### Finding the biaxial strain in the (110) plane that gives Si3Ge (P-4m2) a chosen volume per atom

We want the biaxial strain in the (110) plane at which Si3Ge (P-4m2) has a volume per atom of 21.30 Å³. A deviation of up to 0.06 Å³ is acceptable. The calculations use r2SCAN in GPAW. Only the settings 0, +1.2, +2.4 and +3.6 % are open to us.

First run: at +2.4 %, the result is 21.45 Å³. So far the value is too high. We know that stretching a crystal usually gives it more volume. The search therefore moves to +1.2 %. The result is 21.14 Å³. Consider the neighbours +1.2 % and +2.4 %. One result lies below 21.30 Å³, the other above. Both lie outside the tolerance. The closer of the two is +2.4 %, at 21.45 Å³. Drawing a straight line between them gives about +1.8 % for the target.